## Finding the strain along [11-20] under uniaxial stress that gives BaSr2Ti3O9 (P-3m1) a target band gap

Runs with r2SCAN in VASP are used to find the strain along [11-20] under uniaxial stress at which the band gap of BaSr2Ti3O9 (P-3m1) equals 2.192 eV within 0.005 eV. Calculations are available only at the following settings: 0, +0.8, +1.6 and +2.4 %.

The first run, at 0 %, gives 2.227 eV.
Starting at an extreme setting gave a value above the target. The remaining candidates therefore all lie on one side, and +1.6 % is tried next. The result is 2.159 eV.
A straight line through the last two runs reaches the target at about +0.82 %. The nearest available setting is +0.8 %, which gives 2.194 eV.
This lies within the tolerance of the target, so the search ends after three runs.